At which share of Ni replaced by Pd does the volume per atom of Ni3Pt2 (C2/m) reach 13.773 Å³, within 0.100 Å³? This section answers the question with PET-OMat-S calculations in UPET 0.3.1. The runs can only be made at the following settings: 0, 33.3, 66.7 and 100 %.

We start at 66.7 %. This gives 14.601 Å³.

This is too high, and a single run does not show which way to go. So a second run is made at 100 %. It gives 15.357 Å³.

If we draw a straight line through the last two results, it meets the target at roughly 30 %. We use the closest setting, 33.3 %, and obtain 13.762 Å³.

That is close enough to 13.773 Å³, and no further runs are needed.